Dependence of the mean nearest-neighbour distance of NbS2 (single layer) on biaxial strain in its plane

For NbS2 (single layer), the biaxial strain in its plane is sought at which the mean nearest-neighbour distance equals 2.4519 Å within 0.0020 Å. All runs use GFN1-xTB in tblite. Of all possible settings, only -3, -1.5, 0, +1.5 and +3 % are covered by calculations.

The first run, at 0 %, gives 2.4327 Å.

The value so far is too low. Since stretching a crystal usually moves its atoms apart, the next setting is +3 %, on the side this points to. It gives 2.4508 Å.

With that, the result lies within the tolerance, and the search stops after two runs.